The aim is to find the pressure at which RbGaCuAs2 (P-4m2) has a lattice parameter a of 3.813 Å, to within 0.010 Å. I use LDA in GPAW. Runs are available at 0, 2, 4, 6 and 8 GPa and at no other settings.

Starting at 8 GPa, I get 3.677 Å.
The value so far is too low. Since pressure usually shortens the lattice parameters, I moved to 6 GPa, which gives 3.717 Å.
A straight line through the last two runs reaches the target at about 1.2 GPa. The nearest available setting is 2 GPa, which gives 3.811 Å.
This result lies within the tolerance of the target, and I stop after three runs.